Searching crystals that contain phosphorus for a chosen effective hole mass

Using optB86b-vdW in VASP, we calculate the effective hole mass of 9 crystals that contain phosphorus one at a time until one reaches 0.10 mₑ, within 0.01 mₑ. Each candidate's minimum direct gap is known from earlier calculations. These values are shown below.

| candidate | structure | minimum direct gap (eV) |
|---|---|---|
| B2PN | P-6m2 | 0.503 |
| Li6AsP | P-6m2 | 2.104 |
| Be2SiSnP4 | I-4 | 1.291 |
| AlBSbP | P3m1 | 1.132 |
| GaBPN | P-6m2 | 0.881 |
| MgSiAsP | I2_12_12_1 | 1.242 |
| AlBPN | P-6m2 | 0.834 |
| InP | zinc blende | 0.461 |
| Al6SbAs3P2 | P3m1 | 0.491 |

Earlier results give a useful pointer here: among crystals that contain phosphorus, those with a larger minimum direct gap tend, in most cases, to have a larger effective hole mass as well.

1. A first calculation on B2PN yields 0.12 mₑ.
2. This is too high, so a crystal with a smaller minimum direct gap is chosen next: InP, with a minimum direct gap of 0.461 eV. It gives 0.10 mₑ.

Since this result falls within the tolerance, this is the crystal that was sought, found after two runs.